Which pressure gives Au2S (Pn-3m) a volume per atom of 24.07 Å³, within 0.06 Å³? Runs with rSCAN in VASP 6.6.1 settle it. Calculations can be done at 0, 1, 2 and 4 GPa and at no other setting.

At 0 GPa the result is 24.48 Å³.

The value so far is too high. Since pressure lowers the volume per atom, the next setting is 2 GPa. It gives 23.90 Å³.

A straight line through the last two runs reaches the target at about 1.4 GPa. The nearest available setting is 1 GPa, which gives 24.18 Å³.

Between 1 GPa and 2 GPa the result crosses 24.07 Å³, yet neither setting lands within the tolerance. No setting in between is available. The nearest result is 24.18 Å³, from 1 GPa. Interpolating linearly gives about 1.4 GPa.

For reference, the runs above are listed here in the order they were done.

```
pressure (GPa)  volume per atom (Å³)
0                              24.48
2                              23.90
1                              24.18
```